Task: tune the pressure until ZrTi4N5 (Immm) has a lattice parameter b of 4.282 Å, within 0.001 Å. All runs are PBEsol in VASP. The available settings are limited to 0, 1.5, 3 and 6 GPa, and the answer must be sought among these.

First run at 0 GPa: 4.297 Å. With the value too high and knowing that pressure usually shortens the lattice parameters, we step over to 3 GPa. That run gives 4.282 Å. That matches 4.282 Å within the tolerance. Search finished.